## Strain along [1-100] under uniaxial stress and the density of TaNbMo3 (R3m)

The task is to locate the strain along [1-100] under uniaxial stress for which the density of TaNbMo3 (R3m) equals 11.15 g/cm³, with a tolerance of 0.01 g/cm³. All runs use PET-OMat-S in UPET 0.3.1. Runs can be carried out at 0, +1.2, +2.4 and +3.6 %, and at no other settings.

At 0 %, the initial calculation yields 11.18 g/cm³. As the result is too high and stretching a crystal usually lowers its density, the search moves to +1.2 %. That run gives 11.15 g/cm³. With this value inside the tolerance, no further runs are needed.